## Setting the lattice parameter c of ZrHf5N6 (C2/m) by varying the share of N replaced by C

Using UPET 0.3.1 with PET-MAD-S 1.6, runs at several settings were made to find the share of N replaced by C at which the lattice parameter c of ZrHf5N6 (C2/m) is 5.6259 Å, within 0.0060 Å. Only the settings 0, 33.3, 50, 83.3 and 100 % were available for the runs.

Starting at 83.3 %, the calculation returns 5.6792 Å. Since the value is too high and a single run cannot tell which direction to move in, a second run at 33.3 % was needed, and it gives 5.6222 Å. As this falls within the allowed deviation from 5.6259 Å, the search stopped here, having taken two runs in total. Interpolation between the runs places exactly 5.6259 Å at roughly 36.5 %.